### A search over the pressure for a chosen volume per atom of LiScAg2Cl6 (Fm-3m)

At which pressure does the volume per atom of LiScAg2Cl6 (Fm-3m) reach 20.708 Å³, within 0.200 Å³? We answer this with a series of PBE calculations in ABINIT. Because the runs could be performed only at 0, 1.5, 3, 4.5 and 6 GPa, the search for the wanted value is restricted to these settings.

A first calculation at 0 GPa gives 23.900 Å³. The value so far was too high. Because pressure lowers the volume per atom, the next run used 3 GPa, which gave 22.023 Å³. Drawing a straight line through the last two results places the target near 5.1 GPa. The run at 4.5 GPa, the nearest possible setting, gives 21.307 Å³. The straight line through the two latest points crosses the target at about 5.8 GPa, and the nearest available setting, 6 GPa, yields 20.665 Å³. That is close enough to the target of 20.708 Å³, and the search is complete after four runs.